We look for the pressure at which the volume per atom of NaAsTe2 (P4/mbm) equals 23.7 Å³, allowing a tolerance of 0.2 Å³. The answer comes from calculations with PBEsol in VASP. Keep in mind that runs exist only for 0, 1.5, 3 and 4.5 GPa, so the answer must be one of these settings.

The first run, at 1.5 GPa, gives 24.5 Å³. The value so far is too high. Since pressure lowers the volume per atom, the next setting to try is 4.5 GPa, which gives 23.1 Å³. A linear estimate from the last two results puts the target near 3.2 GPa. We run the closest available setting, 3 GPa, and obtain 23.7 Å³. This is within the tolerance, so the search ends here.